Solution sheet: effective electron mass of crystals of four elements

Among 16 crystals of four elements, which one has an effective electron mass of 0.42 mₑ, within 0.05 mₑ? Calculations with PBEsol in GPAW check one candidate at a time. Each candidate has a known band gap from earlier calculations. See the table.

| candidate | band gap (eV) |
|---|---|
| CsAg2Br2Cl (Ama2) | 2.14 |
| K2CuAsCl6 (Fm-3m) | 0.40 |
| Ba3V4Pb3S16 (C2/m) | 0.87 |
| Zn6WMoN8 (Pm) | 2.20 |
| MgZn5Se3S3 (Pm) | 1.52 |
| Ga5InAs3P3 (Pm) | 0.64 |
| ZnCd2Sn3O6 (Cm) | 1.06 |
| ZnCd2Br4F2 (Pmmm) | 1.62 |
| Ba2BiPO6 (Fm-3m) | 2.63 |
| Ba3ZrPb2O9 (P-3m1) | 1.03 |
| NaSbTeSe (R3m) | 0.78 |
| Cu2HgSiS4 (I-42m) | 0.51 |
| Ba3Ti2SnO9 (Pmm2) | 2.29 |
| Zn3In2Si3N8 (Pm) | 0.67 |
| K2CaC2O6 (R-3m) | 4.41 |
| Cs2Tl2Br3Cl3 (Fmm2) | 0.36 |

For crystals of four elements, those with a larger band gap mostly have a larger effective electron mass. This guides the choice.

ZnCd2Sn3O6 is calculated first. Its effective electron mass is 0.19 mₑ. The value is too low. A larger band gap should help, so we try ZnCd2Br4F2 (1.62 eV). It gives 0.27 mₑ. Draw a straight line through the last two results. It meets the target at a band gap of about 2.67 eV. So we try Ba2BiPO6, whose band gap is 2.63 eV. It gives 0.41 mₑ. This crystal matches the target. The search ends.